**Target in-plane stress of SiGeO4 (Cmmm): scan over biaxial strain in the (001) plane**

The in-plane stress of SiGeO4 (Cmmm) was to be brought to −13.2 GPa, within 1.0 GPa, by choice of the biaxial strain in the (001) plane. The runs used PBE in CP2K. The set of settings was fixed in advance at -3, -1.5, +1.5 and +3 %, so runs could be made at these values only.

A first run at −1.5 % gave −6.2 GPa. So far the value had been too high. It is known that more stretching needs more tensile stress. On that basis −3 % was chosen next, and it gave −13.6 GPa. This was close enough to −13.2 GPa, and the search was closed after two runs. Interpolating between the runs gave about −2.92 % for exactly −13.2 GPa.